The question addressed was which of 9 crystals that contain magnesium would have a maximum zone-centre phonon frequency without LO shift of 544 cm⁻¹ with a tolerance of 10 cm⁻¹. Calculations with SevenNet-l3i5 in SevenNet were performed on one candidate at a time.

For each candidate, the volume per atom obtained in earlier calculations is listed in the table that follows.

| candidate | structure | volume per atom (Å³) |
|---|---|---|
| MgZn7Se8 | Pm | 24.138 |
| CaMg2HgSe4 | R3m | 23.421 |
| MgRh | CsCl type | 15.291 |
| MgZn2SnO4 | P3m1 | 13.944 |
| Mg3PbTe2Se2 | Pm | 33.818 |
| SrMg2F6 | P-3m1 | 12.496 |
| Mg2Cu3O5 | C2/m | 9.962 |
| MgZn2CdO4 | Pm | 13.440 |
| MgAl4SnO8 | C2/m | 10.793 |

Earlier results for crystals that contain magnesium showed that those with a larger volume per atom mostly had a lower maximum zone-centre phonon frequency without LO shift, and this guided the choice of candidates. For Mg3PbTe2Se2, the first candidate, the calculated maximum zone-centre phonon frequency without LO shift was 274 cm⁻¹. To raise the result, a candidate with a smaller volume per atom was selected, namely CaMg2HgSe4 (23.421 Å³). It gave 263 cm⁻¹. The outcome for CaMg2HgSe4 did not follow the rule of thumb, showing that the volume per atom was only a partial guide, and the search continued. As the value fell short of the target, the next candidate was MgAl4SnO8, whose volume per atom was smaller at 10.793 Å³. The result was 650 cm⁻¹. A straight line through the last two results put the target at a volume per atom of about 14.252 Å³. Of the candidates left, MgZn2SnO4 came nearest, at 13.944 Å³, and it gave 545 cm⁻¹. The crystal was therefore the one sought, and the search concluded.